At which biaxial strain in the (111) plane does the maximum zone-centre phonon frequency without LO shift of SiC (zinc blende) come to 1092.46 cm⁻¹, to within 0.40 cm⁻¹? This question is addressed through EDIP calculations carried out in LAMMPS 22 Jul 2025. Only the settings -0.5, 0, +0.5 and +1 % are open to calculation in the present work.

The initial run was made at 0 % and produced 1093.54 cm⁻¹. To determine the direction of change, given that the value is too high, a second run was made at +0.5 %. It produced 1092.48 cm⁻¹. The result is within the tolerance, so no further runs are required.